# In-plane stress of W3Mo2 (C2/m) and the biaxial strain in the (001) plane required for a given value

Which biaxial strain in the (001) plane gives W3Mo2 (C2/m) an in-plane stress of 8.4 GPa, to a tolerance of 0.9 GPa? Runs with r2SCAN in VASP settle the question. Runs can be performed only at -1.6, -0.8, +0.8 and +1.6 %.

At -0.8 %, the starting point, the result is -4.6 GPa. The search has so far produced a value that is too low. Because more stretching needs more tensile stress, it proceeds to +0.8 %, where the result is 4.2 GPa.

A linear estimate from the last two results places the target near +1.56 %. The closest setting that can be used is +1.6 %, which yields 8.3 GPa. That result lies within the tolerance, and the search is complete.